Which biaxial strain in the (001) plane gives Al2GaInO6 (Cm) a band gap of 2.62 eV? A deviation of up to 0.01 eV is accepted. The band gap is calculated with LDA in VASP 6.6.1. The available settings are -1, -0.5, 0, +0.5 and +1 %. No others can be computed.

Start at 0 %. This gives 2.69 eV.

The value is too high, and one point gives no direction. A second run at +1 % gives 2.62 eV. This is within the tolerance. The search ends.